Calculations with PBEsol+D3(BJ) in VASP 6.6.1 are used to find at which biaxial strain in the (11-20) plane the minimum direct gap of ZnSiN2 (R3m) comes to 0.389 eV, within 0.030 eV. Structural relaxation preceded these calculations and was done with PBEsol. Runs could be performed at 0, +1.5, +3 and +4.5 % and at no other settings.

The first run, at 0 %, gives 0.699 eV. With the first run placed at the extreme end of the range and its result too high, the search could only move in one direction. +1.5 % was therefore tried next, giving 0.544 eV. The last two runs, joined by a straight line, point to about +3.0 %. The closest available setting, +3 %, gives 0.372 eV. That result is within the tolerance, and no further runs were needed.